# Adjusting the pressure to reach a target change in volume per atom in Si2GeSnO8 (P3)

At which pressure does the change in volume per atom of Si2GeSnO8 (P3) reach -8.93 %? We allow a tolerance of 0.50 % and find the answer with PBE calculations in VASP 6.6.1. The settings available to us are limited to 2, 4, 6 and 8 GPa, so the search has to stay within these values.

The first run, at 2 GPa, gives -5.02 %.

A value that is too high at an extreme setting narrows the search a good deal: only the settings on one side are left. Following this, we move on to 4 GPa. The calculation gives -8.83 %. That result lies within the tolerance, and we can stop here. The search took two runs.